Searching among crystals that contain antimony for a target volume per atom

The aim is to find which of 11 crystals that contain antimony has a volume per atom of 28.70 Å³, within 0.70 Å³. The volume per atom is calculated for one candidate at a time with PBEsol in SIESTA. Each candidate's mean atomic mass is known in advance and is given in the following table.

| candidate | mean atomic mass (u) |
|---|---|
| Sr5SbP2O12 (P2/m) | 41 |
| In5BSbAs4P (Pm) | 86 |
| In2CdGeSb4 (I-42m) | 113 |
| Ga5Sb4As (Cm) | 91 |
| MnAuSb (I-4m2) | 125 |
| AlIn2SbP2 (Imm2) | 73 |
| CaZn2SbP (Pmmm) | 65 |
| Ga4InSb3P2 (R3m) | 82 |
| GaIn2Sb2As (Imm2) | 103 |
| Al3Sb2N (P3m1) | 56 |
| Cu12Sn3Sb (Pmm2) | 78 |

Earlier results for crystals that contain antimony show that those with a higher mean atomic mass mostly have a larger volume per atom. This was used to guide the choice of the next candidate.

1. The first candidate is Sr5SbP2O12, and its volume per atom comes out as 12.44 Å³.
2. The result is below the target, so we choose a crystal with a higher mean atomic mass, namely GaIn2Sb2As (103 u). It gives 30.70 Å³.
3. A straight line through the last two results suggests a mean atomic mass near 96 u. Of those remaining, Ga5Sb4As (91 u) is closest, and it gives 27.86 Å³.

The target was 28.70 Å³. Judging by the results and the guiding rule, this requires a mean atomic mass from 91 u to 103 u. No candidate left to try has a value in this window, so the search stops. The nearest value found was 27.86 Å³, for Ga5Sb4As.